PBE calculations in GPAW are used to find at which pressure the volume per atom of Al3Pt2 (P-3m1) equals 15.938 Å³, within 0.070 Å³. Calculations can be carried out only at the following settings: 0, 4, 8, 12 and 16 GPa.

At 16 GPa, the first run gives 15.001 Å³. At this stage the value is too low. Given that pressure lowers the volume per atom, 8 GPa is the setting to try next, and it gives 15.600 Å³.

Using a straight line through the last two runs, the estimate is about 3.5 GPa. The nearest setting, 4 GPa, yields 15.953 Å³. This is within the tolerance of the target, and the search ends.